The aim is to find the biaxial strain in the (0001) plane at which Al4C3 (R-3m) has an elastic constant C33 of 366 GPa, within 1 GPa. The elastic constant C33 is calculated with PBEsol in Quantum ESPRESSO. The available settings are restricted to -1, -0.5, 0, +0.5 and +1 %.

A first calculation at 0 % gives 370 GPa. This is above the target. One run does not show which direction lowers the value, so a second run is made at -1 %. It gives 377 GPa.

The last two runs define a straight line that meets the target at about +0.57 %. At +0.5 %, the nearest setting available, the result is 366 GPa. The value is within the tolerance. The search ends.